# Screening crystals with the half-Heusler structure that contain silicon for a target elastic constant C44

One candidate at a time, the elastic constant C44 of 8 crystals with the half-Heusler structure that contain silicon is calculated with PBEsol in CP2K 2026.2 until one lies within 4.0 GPa of 93.5 GPa.

From earlier calculations, the mean nearest-neighbour distances of the candidates are as follows.

```
candidate	mean nearest-neighbour distance (Å)
TaCoSi	2.41
TiCoSi	2.39
NbCoSi	2.42
HfPtSi	2.62
HfNiSi	2.48
VCoSi	2.32
VMoSi	2.50
PtMoSi	2.55
```

Guiding the choice is a trend seen in earlier results for crystals with the half-Heusler structure that contain silicon, where a larger mean nearest-neighbour distance mostly goes with a lower elastic constant C44.

Starting with NbCoSi, the calculation gives 111.6 GPa. The value lies above the target, so the search turns to a larger mean nearest-neighbour distance and takes HfNiSi, at 2.48 Å. This gives 96.1 GPa. Thus the crystal being looked for is found after two runs.